Biaxial strain in the (001) plane as a route to a target strain normal to the plane in Si3Ge2SnC2 (Cm)

At what biaxial strain in the (001) plane does the strain normal to the plane of Si3Ge2SnC2 (Cm) reach 0.9 % within 0.1 %? Runs with GFN1-xTB in tblite settle this. Calculations are available only at -1, -0.5, +0.5 and +1 %, so the answer must be chosen from these settings.

The first run, at -0.5 %, gives 0.5 %. The value so far is too low. Since a crystal that is stretched in a plane usually gets thinner across it, the next run uses -1 %, which gives 0.9 %. This meets the target of 0.9 % within the tolerance, and no further runs are needed.